To find where the volume per atom of CoNiSiGe (P2_1) comes to 11.824 Å³, within 0.008 Å³, we vary the biaxial strain in the (010) plane and calculate each setting with PBE in the unnamed plane-wave code. Only the settings -1.5, -1, -0.5 and 0 % are available for calculation.

We start at 0 % and obtain 11.941 Å³.

The value so far is too high. Since stretching a crystal usually gives it more volume, the next run moves to -1 %, which gives 11.828 Å³.

This one is within the tolerance, and the search finishes.